At which share of Sn replaced by Pb does the band gap of SnTe (rock salt) reach 0.374 eV, within 0.006 eV? Calculations with HSE06 in VASP 6.6.1 are used to answer this question. The atomic positions and cell shapes come from a prior relaxation at the PBE level. Within this study, a crystal can be computed at 0, 25, 50, 75 and 100 % only.

The first run, at 50 %, gives 0.462 eV. The value exceeds the target. Since one point alone gives no direction, a further run follows at 100 %, yielding 1.262 eV. The change was in the wrong direction, and the next calculation is placed on the other side, at 25 %. The result is 0.391 eV. Direction correct, distance too short: the next run goes on to 0 % and gives 0.361 eV. Between the neighbouring settings 0 % and 25 %, the results straddle 0.374 eV, and neither is close enough to count as a success. Of the two, 0 % comes nearer, giving 0.361 eV. A linear estimate places the target at roughly 11 %.